We look for a crystal among 10 crystals that contain boron whose mean nearest-neighbour distance is 1.94 Å, to within 0.02 Å. Candidates are calculated one by one with PBEsol in VASP. For all candidates the mean atomic mass is already known. It is listed here.

\begin{tabular}{lrr}
\hline
candidate & structure & mean atomic mass (u) \\
\hline
Ga2BSb3 & P3m1 & 85.9 \\
FeCuB8 & C2/m & 20.6 \\
CoPt3B4 & Pm & 85.9 \\
GdNi2B2C & I4/mmm & 51.4 \\
MnFeMo4B4 & P4/m & 53.8 \\
AlGaIn5BP8 & Pm & 58.1 \\
CoNi2B3 & C2/m & 34.8 \\
Sc2Al3BN6 & Cm & 22.1 \\
WB & Cmcm & 97.3 \\
HgGeB2C & Pmn2\_1 & 61.4 \\
\hline
\end{tabular}

In earlier results for crystals that contain boron, the mean nearest-neighbour distance was mostly larger when the mean atomic mass was higher. The next candidate is chosen with this in mind.

1. For the first candidate, FeCuB8, the mean nearest-neighbour distance comes out as 1.76 Å.
2. Since the value falls short of the target, CoNi2B3 was taken next because of its higher mean atomic mass of 34.8 u. The result is 1.93 Å.

So this is the crystal that was looked for, and no further candidates need to be checked.